We want to find, among 12 crystals that contain aluminium, a crystal with a band gap of 3.2 eV, allowing 0.3 eV either way. The band gap is calculated for one candidate after another with TPSS in Quantum ESPRESSO 7.5. The geometry of each crystal comes from an earlier relaxation with PBEsol, a separate method. Before starting, it helps to list what we already know: the mean atomic mass of every candidate.

| candidate | structure | mean atomic mass (u) |
|---|---|---|
| Al2S3 | R-3c | 30.0 |
| AlRu | CsCl type | 64.0 |
| CsAlS2 | Fd-3m | 56.0 |
| BaAlPO3F2 | P-62c | 35.2 |
| Al2O3 | R-3c | 20.4 |
| BaAlBO3F2 | P-62c | 32.6 |
| AlIr | CsCl type | 109.6 |
| AlCu2Ag | P3m1 | 65.5 |
| Al2CoIr | P4/mmm | 76.3 |
| ScAl3N4 | P3m1 | 22.7 |
| MgZnAl4S8 | F-43m | 32.4 |
| LaYAl2O6 | P4/mmm | 37.8 |

Earlier results for crystals that contain aluminium show that those with a higher mean atomic mass mostly have a smaller band gap. We can use this to guide our choice.

Starting with AlIr, we get a band gap of 0.0 eV.

To bring the value up toward the target, we try Al2CoIr, with a lower mean atomic mass of 76.3 u. The result is 0.0 eV.

The result is below the target. Following the rule of thumb, we move to a lower mean atomic mass and choose BaAlPO3F2 (35.2 u), which gives 0.5 eV.

Too low. The next candidate should have a lower mean atomic mass, so we take Al2O3, at 20.4 u, and get 6.4 eV.

If the mean atomic mass and the result were linked by a straight line, the target would sit at about 28.4 u. We choose Al2S3, whose mean atomic mass of 30.0 u is closest, and get 2.8 eV.

We are below the target, so we go to ScAl3N4, whose mean atomic mass of 22.7 u is lower. This gives 3.1 eV.

This lies within the tolerance, so the search ends with this crystal.